We asked at which biaxial strain in the (10-10) plane the effective electron mass of Si3N4 (P31c) reaches 0.585 mₑ, to within 0.020 mₑ, and answered this with PBE calculations in VASP. Runs could be performed only at 0, +0.8, +1.6 and +2.4 %.

Starting at +2.4 %, we obtain 0.405 mₑ.

Because the first run was made at an extreme setting and its value came out too low, the search can move in one direction only. With +0.8 %, the result is 0.577 mₑ.

That result lies within the tolerance, so the search stops after two runs.